# Which of the crystals that contain aluminium reaches the wanted Debye temperature

Among 11 crystals that contain aluminium, the aim is to find a crystal with a Debye temperature of 208 K, within 10 K. Each candidate is calculated in turn, using PBEsol in the unnamed plane-wave code.

Already known for every candidate, the mean atomic mass is given in the following table.

```
candidate      structure  mean atomic mass (u)
AlGaCo2          Heusler                    54
TiAl10W             P312                    42
Zn2AlAgTe4         I-42m                    97
Mg2AlAgSe4         I-42m                    62
Al4SbAsP2          I-42m                    46
Al3Cu             P4/mmm                    36
Al2B4Sb2As3P          Cm                    50
Al2FeRh          Heusler                    53
Al3GaIn2N6          P3m1                    39
AlGa3In2As6         C222                    76
Ti2Al2RhIrRu2       I4mm                    81
```

Earlier results for crystals that contain aluminium indicate that a higher mean atomic mass mostly goes with a lower Debye temperature, and the workflow uses this to choose among the candidates. The first calculation, for AlGaCo2, yields 519 K. This is too high, so the next candidate should have a higher mean atomic mass. The choice is Zn2AlAgTe4, whose mean atomic mass is 97 u, and it gives 210 K. Zn2AlAgTe4 meets the target of 208 K with 210 K, after two runs.